At which biaxial strain in the (001) plane does the band gap of SrS (rock salt) come to 2.411 eV, within 0.004 eV? Runs with PBE+D3(BJ) in CP2K were made to find out. The set of settings was fixed in advance at -1.5, -0.75, 0, +0.75 and +1.5 %, so runs could be made at these values only.

The search began at -1.5 %, which gave 2.332 eV. After the first run at an extreme setting gave a value that was too low, the search was limited to settings on one side. The result for 0 % was 2.410 eV. The value lay within the tolerance, which ended the search.